## Finding the pressure that gives Cs2AgBiBr6 (Fm-3m) the wanted band gap

For Cs2AgBiBr6 (Fm-3m), I'm looking for the pressure that gives a band gap of 0.64 eV ± 0.02 eV, using LDA in the unnamed plane-wave code. For this check, the available settings are -2, -1, 0, 0.3, 0.7, 1.5, 3, 5, 7.5 and 10 GPa, so the answer has to come from one of those.

At 0 GPa the result is 0.94 eV.

That's too high, and one run doesn't show which way to go, so the next is at 1.5 GPa. It gives 0.87 eV.

A linear estimate gives about 6.43 GPa. The closest available setting is 7.5 GPa, with 0.65 eV.

This one is inside the tolerance, and the search ends with three runs.